Picking a crystal with a given formation energy from crystals that contain cobalt

Goal: among 12 crystals that contain cobalt, find one whose formation energy is -0.14 eV/atom, allowing 0.02 eV/atom either way. We run r2SCAN in the unnamed code for one candidate at a time.

From previous calculations, we already know the mean nearest-neighbour distance of every candidate. They are listed below.

| candidate | mean nearest-neighbour distance (Å) |
|---|---|
| Al2InFe3Co6 (Immm) | 2.44 |
| CoNi3Cu2Sn6 (P-3m1) | 2.55 |
| MnFe4Co2Pt (P4/mmm) | 2.50 |
| AlCo2Mo (P4/mmm) | 2.47 |
| CoNiIrRuSi8 (Pmm2) | 2.34 |
| CoRuMo2 (P4/mmm) | 2.64 |
| CoPt (WC type) | 2.63 |
| CoNi2IrSi8 (R-3m) | 2.32 |
| Hf6CoNi3Si6 (Cm) | 2.44 |
| Al2Co (I4/mmm) | 2.48 |
| CoNi2B3 (C2/m) | 1.93 |
| TiCo2Si2 (I4/mmm) | 2.32 |

To choose among the candidates, we lean on earlier results for crystals that contain cobalt. In those, a larger mean nearest-neighbour distance mostly came with a higher formation energy. We start with CoNiIrRuSi8, which gives -0.40 eV/atom. The result is below the target, so we move to a larger mean nearest-neighbour distance and try MnFe4Co2Pt, at 2.50 Å. It gives -0.13 eV/atom. The result falls inside the tolerance, so this crystal is the one we were after.